## Search over strain along [0001] under uniaxial stress for a target Fermi velocity in AlCuAg (P3m1)

This record follows a search for the strain along [0001] under uniaxial stress that brings the Fermi velocity of AlCuAg (P3m1) to 9.62 ×10⁵ m/s, within 0.02 ×10⁵ m/s. All runs used vdW-DF2 in SIESTA 5.4.2. The atomic positions and cell shapes were taken from a prior relaxation with PBEsol. Results can be looked up for the settings -2.4, -1.2, 0, +1.2 and +2.4 %, but not for any intermediate setting.

At +1.2 %, the first run gives 9.68 ×10⁵ m/s. Too high. Since one point says nothing about the direction, we make a second run at +2.4 %, which gives 9.73 ×10⁵ m/s.

Drawing a straight line through the last two results, we expect the target at about -0.2 %. The run at 0 %, the nearest setting we can use, gives 9.62 ×10⁵ m/s. This meets the target within the tolerance. In total the search took three runs.